HfPbSO2 (P4/mmm): setting the mean nearest-neighbour distance by varying the pressure

The question is at which pressure the mean nearest-neighbour distance of HfPbSO2 (P4/mmm) reaches 2.33 Å, within 0.01 Å. This is answered by calculations with r2SCAN in the unnamed plane-wave code. Calculations can be carried out at 0, 3, 6 and 12 GPa only.

Starting at 3 GPa, the result is 2.31 Å. The value so far is too low. Since pressure usually brings the atoms closer together, the next run uses 0 GPa, which gives 2.33 Å. That lies within the tolerance, and no further runs were needed.